Calculations with PET-OMat-S in UPET 0.3.1 are used to determine the strain along [100] under uniaxial stress at which the volume per atom of RhRu3W2Mo2 (Pm) equals 14.86 Å³, within 0.01 Å³. Calculations are available only at the following settings: -3.6, -2.4, -1.2 and 0 %.

The search starts at 0 %, with a result of 14.91 Å³. It is known that stretching a crystal usually gives it more volume. As the value was too high, the search moved to -2.4 %, and the result was 14.81 Å³. A linear estimate based on the last two runs points to about -1.2 %, and the nearest available setting, -1.2 %, yields 14.86 Å³. This lies within the tolerance of the target value, and the search ends here.